**Candidates with a given transverse speed of sound from crystals of three elements**

This section looks for a crystal among 10 crystals of three elements whose transverse speed of sound is 3.14 km/s, within 0.09 km/s. Candidates are calculated one after another with PBEsol+U in VASP 6.6.1.

The table below lists the mean nearest-neighbour distance of each candidate, taken from earlier calculations.

| candidate | structure | mean nearest-neighbour distance (Å) |
|---|---|---|
| HgZnTe2 | P-4m2 | 2.68 |
| FePI | Pmn2_1 | 2.36 |
| ScNiP | half-Heusler | 2.41 |
| HfPbO3 | cubic perovskite | 2.22 |
| Cd2SeO | P-4m2 | 2.38 |
| Zn2TeSe | P3m1 | 2.46 |
| CuAgSe | Cmcm | 2.42 |
| PbTiO3 | cubic perovskite | 2.14 |
| TiSiO4 | I-4m2 | 1.80 |
| FeAsI | Pmn2_1 | 2.43 |

Among crystals of three elements, a larger mean nearest-neighbour distance has mostly gone with a lower transverse speed of sound in earlier results, and the search uses this as a guide.

1. The search begins with Zn2TeSe, which gives 2.12 km/s.
2. Since the value is below the target, a candidate with a smaller mean nearest-neighbour distance is chosen: HfPbO3, at 2.22 Å. Its result is 2.99 km/s.
3. Drawing a straight line through the last two points, the target lies near a mean nearest-neighbour distance of 2.18 Å. The closest candidate left is PbTiO3, at 2.14 Å, with a result of 3.48 km/s.

No crystal was found. The search rule, together with the values computed so far, places the wanted mean nearest-neighbour distance between 2.14 Å and 2.22 Å. None of the candidates not yet computed lies in this window. For reference, the nearest result was that of HfPbO3: 2.99 km/s.